We used SIESTA with PW91 to work out which share of Ti replaced by Ta gave TiSi (Cmmm) a density of states near the Fermi level of 0.625 states/eV per atom, allowing 0.007 states/eV per atom either way. Only the settings 0, 25, 50, 75 and 100 % are admissible for the calculations.

Our first try was at 50 %, which came out at 0.534 states/eV per atom. Since the result was too low and one run said nothing about the direction, the next run went at 25 %. It came out at 0.605 states/eV per atom. The direction was right but the step was too short. The next run, further on at 0 %, gave 0.623 states/eV per atom. This was close enough to 0.625 states/eV per atom, so no further runs were needed.